**Sheets that contain cadmium: selection by in-plane Young's modulus**

This section searches 8 sheets that contain cadmium for a crystal with an in-plane Young's modulus of 70 N/m, allowing a deviation of 2 N/m. Calculations with PBEsol in VASP 6.6.1 are carried out for one candidate after another.

The table below lists the mean nearest-neighbour distance of each candidate, taken from earlier calculations.

```
candidate  mean nearest-neighbour distance (Å)
CdSnSe2                                 2.6252
CdHgBr4                                 2.7802
CdPO3                                   1.7181
ZnCdCl4                                 2.4871
CdI2                                    2.9763
CdS                                     2.6543
CdF2                                    2.2526
CdAsO3                                  1.8602
```

For sheets that contain cadmium, earlier results show a general trend: where the mean nearest-neighbour distance is larger, the in-plane Young's modulus is mostly lower. This trend guides the choice.

1. The first candidate is CdHgBr4, whose in-plane Young's modulus comes out as 18 N/m.
2. The result lies below the target, so the search turns to CdPO3, whose mean nearest-neighbour distance of 1.7181 Å is smaller. Its calculated value is 69 N/m.

That result is within the tolerance, so this is the crystal that was sought.